Target: a band gap of 7.031 eV for YAlO3 (R-3c), within 0.004 eV. Variable: strain along [0001] under uniaxial stress. Method: HSE06@PBE in GPAW 26.7.0. All crystal structures come from a prior relaxation with PBEsol. Runs are available only at -3.6, -2.4, -1.2 and 0 %.

First run, at -3.6 %: 6.808 eV. The first run used the setting at one end of the range, and its value came out too low. That leaves only the settings on one side, so -1.2 % is tried next. It gives 7.020 eV. The step was in the right direction but too small. At 0 %, further along, the result is 7.031 eV. This meets the target of 7.031 eV within tolerance, so no further runs are needed.